## Searching among films with (010) faces that contain silicon for a target work function

Task: among 9 films with (010) faces that contain silicon, find one with a work function of 4.02 eV to within 0.03 eV. Candidates are calculated one after another with PBE in VASP 6.6.1.

Below is the mean nearest-neighbour distance per candidate, as found in earlier calculations.

\begin{tabular}{lrrr}
\hline
candidate & crystal structure & film & mean nearest-neighbour distance (Å) \\
\hline
ZrSi(010) & Cmcm & 14.9 Å & 2.651 \\
TiPtSi2(010) & Pmc2\_1 & 14.0 Å & 2.424 \\
RhSi(010) & P2\_1/c & 6.9 Å & 2.383 \\
Pd5PtSi3(010) & Amm2 & 5.6 Å & 2.395 \\
SiC(010) & Cm & 8.4 Å & 1.720 \\
Pd2SiGe(010) & Pmc2\_1 & 12.6 Å & 2.465 \\
Ti2NiPtSi4(010) & – & 13 Å, Ni at the surface & 2.457 \\
Zr3Ru2WSi3(010) & Amm2 & 5.9 Å & 2.566 \\
CoCuSi2(010) & Pmn2\_1 & 15.6 Å & 2.309 \\
\hline
\end{tabular}

In earlier results for films with (010) faces that contain silicon, those with a larger mean nearest-neighbour distance mostly showed a smaller work function. So we lean on the mean nearest-neighbour distance when choosing.

Run 1 is TiPtSi2(010), and the work function comes out as 4.76 eV. The last result is above the target, so the search moves to a larger mean nearest-neighbour distance. ZrSi(010), with 2.651 Å, gives 3.23 eV. From a straight line through the last two results, we'd want a mean nearest-neighbour distance near 2.534 Å. Zr3Ru2WSi3(010) comes nearest (2.566 Å) and gives 3.91 eV. A straight line through the last two results puts the target at a mean nearest-neighbour distance of about 2.552 Å. Of those left, Pd2SiGe(010) (2.465 Å) is closest, and it gives 4.33 eV. After four runs, the search ends without a suitable crystal. By the guiding rule and what we've computed, its mean nearest-neighbour distance should lie between 2.465 Å and 2.566 Å. No untried candidate does. The best we got was 3.91 eV, for Zr3Ru2WSi3(010).